Among crystals that contain silicon: which crystal has the maximum zone-centre phonon frequency without LO shift we need

Here we search 12 crystals that contain silicon for a maximum zone-centre phonon frequency without LO shift of 907.0 cm⁻¹. The tolerance is 30.0 cm⁻¹. We calculate one candidate after the other with PBE in VASP 6.6.1. From earlier calculations, each candidate has a known mean nearest-neighbour distance. The table collects them.

| candidate | structure | mean nearest-neighbour distance (Å) |
|---|---|---|
| TaSiAs | P4/nmm | 2.6210 |
| HfTiSi2O8 | I-4m2 | 1.7096 |
| HfSi2SnO8 | Pmmm | 1.8994 |
| Mg2Si | antifluorite | 2.7539 |
| Ta2ZnSi | Pmmm | 2.7992 |
| TiSiO4 | P2 | 1.6832 |
| Si3GeSn2N8 | Pm | 1.8145 |
| Si3Ge | R3m | 2.3798 |
| Si5Ge | P31m | 2.3712 |
| TiSiO4 | Pmc2_1 | 1.6890 |
| ScNbSi2O8 | I-4m2 | 1.7137 |
| Sc3AlSi | Pm-3m | 2.6933 |

Among crystals that contain silicon, a larger mean nearest-neighbour distance mostly goes with a lower maximum zone-centre phonon frequency without LO shift, according to earlier results. That helps us pick the next candidate.

The first candidate is TiSiO4 (Pmc2_1). Its maximum zone-centre phonon frequency without LO shift comes out as 1144.2 cm⁻¹. This is too high, so we go to a crystal with a larger mean nearest-neighbour distance. That is HfSi2SnO8, with 1.8994 Å. Its result is 899.3 cm⁻¹. The search is over after two runs: this crystal is the one we were looking for.